Aim of this experiment: find, among 12 films that contain strontium, one with an ionisation energy of 5.780 eV (tolerance 0.100 eV). Method: PBE in CP2K, one candidate after the other. Before these calculations, all structures were relaxed with PBEsol.

Earlier calculations already give the band gap for every candidate. These values are collected in the following table.

| candidate | crystal structure | film | band gap (eV) |
|---|---|---|---|
| SrZnCdAs2(11-20) | P3m1 | 8.6 Å | 0.61 |
| SrHfO3(001) | Pnma | 11.5 Å | 3.81 |
| SrTiO3(100) | I4/mcm | 11.0 Å | 2.57 |
| BaSrSnO4(001) | – | 13 Å, Sr at the surface | 2.50 |
| Sr3AlN3(0001) | P6_3/m | 13.3 Å | 0.65 |
| BaSrHgAs2(11-20) | P3m1 | 4.6 Å | 0.75 |
| SrCaAl4Si4(11-20) | – | 8 Å, Sr at the surface | 0.36 |
| SrBrF(100) | P4/nmm | 10.5 Å | 4.32 |
| SrCaPBr(110) | P4/mmm | 12.3 Å | 0.76 |
| SrTaNO2(010) | Pmc2_1 | 23.0 Å | 1.43 |
| Sr2HfTiO6(100) | I4/m | 5.6 Å | 3.64 |
| BaSrHf2O6(100) | I-42m | 11.6 Å | 3.75 |

To guide the choice, we rely on a trend seen in earlier results for films that contain strontium: where the band gap is larger, the ionisation energy is mostly higher as well.

The first candidate is Sr2HfTiO6(100). Its ionisation energy comes out as 5.332 eV. We are below the target and go to a larger band gap: the calculation for SrBrF(100), with a band gap of 4.32 eV, yields 5.915 eV. The last two results, on a straight line, point to a band gap of roughly 4.16 eV. Among those left, SrHfO3(001) is closest (3.81 eV). Result: 5.727 eV. This value matches the target of 5.780 eV, so the crystal is the one sought, and we stop here.